Minimum direct gap across sheets that contain titanium: a screening study

Among 10 sheets that contain titanium, the search is for one with a minimum direct gap of 0.50 eV within 0.07 eV, using rev-vdW-DF2 calculations in VASP 6.6.1, one candidate at a time.

Each candidate's mean nearest-neighbour distance, known from earlier calculations, appears in the following table.

```
candidate              form  mean nearest-neighbour distance (Å)
Ti2Tl2AsPSe10      2 layers                                2.444
Hf2TiSe3S3     single layer                                2.528
TiAsI              2 layers                                2.634
TiPbCl6        single layer                                2.418
TiTe2          single layer                                2.793
TiS2           single layer                                2.439
TiZnAs2S8          2 layers                                2.227
ZrHf2TiSe8     single layer                                2.612
Hf4TiSnS12         2 layers                                2.502
TiGeO3         single layer                                1.928
```

Earlier results for sheets that contain titanium show that those with a larger mean nearest-neighbour distance mostly have a smaller minimum direct gap, and this guides the choice.

A first calculation, for TiPbCl6, yields a minimum direct gap of 2.01 eV.

With the result too high, TiTe2 is chosen for its larger mean nearest-neighbour distance of 2.793 Å. It yields 0.47 eV.

With this result, the crystal sought has been found.